Among 10 films with (010) faces, I wanted one with an ionisation energy of 5.273 eV, to within 0.080 eV. The ionisation energy was calculated with HSE06@PBE in GPAW 26.7.0 for one candidate at a time. All structures come from an earlier relaxation with PBE. From earlier calculations I have the band gap for every candidate:

| candidate | crystal structure | film | band gap (eV) |
|---|---|---|---|
| TaNO(010) | P2_1/c | 7.6 Å | 1.80 |
| Zr2SeO3(010) | – | 10 Å, Se at the surface | 3.02 |
| Cd3TeSeS(010) | Imm2 | 4.4 Å | 2.35 |
| GeSnO4(010) | P2_12_12 | 10.2 Å | 2.94 |
| AlGaSbAs(010) | Cm | 4.2 Å | 2.25 |
| Al4GaAsP4(010) | Cm | 5.9 Å | 1.15 |
| Zr2SnO6(010) | – | 8 Å, Sn at the surface | 3.26 |
| GaAlN2(010) | Pmc2_1 | 11.0 Å | 3.34 |
| MgZn3O4(010) | Cm | 4.9 Å | 3.56 |
| Al2GaAs3(010) | – | 12 Å, As at the surface | 1.70 |

The choice follows a trend seen earlier among films with (010) faces, where a larger band gap mostly goes with a higher ionisation energy.

For Zr2SeO3(010), the first one I calculated, the ionisation energy is 6.968 eV. To bring the value down I chose TaNO(010), with a smaller band gap (1.80 eV). It gives 4.067 eV. Drawing a straight line through the last two results points to a band gap near 2.31 eV. I ran Cd3TeSeS(010), with 2.35 eV, and got 5.899 eV. From a linear estimate over the last two runs, the band gap should be about 2.16 eV. The closest remaining candidate is AlGaSbAs(010) at 2.25 eV, which gives 5.706 eV. After four runs, the search ends without a match. Going by the results so far and the rule I used to pick candidates, the crystal I am after should have a band gap between 1.80 eV and 2.25 eV, but none of the untried candidates falls in that range. The closest I got was AlGaSbAs(010), at 5.706 eV.